At which strain along [1-100] under uniaxial stress does the density of TaN (WC type) come to 14.637 g/cm³, within 0.010 g/cm³? We answer this with PET-OMat-S calculations in UPET 0.3.1. Only the following settings can be computed: 0, +0.75, +1.5 and +2.25 %.

First run: at +0.75 %, the value is 14.703 g/cm³. The value so far is too high. We know that stretching a crystal usually lowers its density. The next setting is therefore +2.25 %. It gives 14.572 g/cm³. A straight line through the last two runs reaches the target at about +1.51 %. The nearest available setting is +1.5 %. It gives 14.637 g/cm³. This is within the tolerance. The search ends.

The next table gives each run from this solution in sequence.

| strain (%) | density (g/cm³) |
|---|---|
| 0.75 | 14.703 |
| 2.25 | 14.572 |
| 1.5 | 14.637 |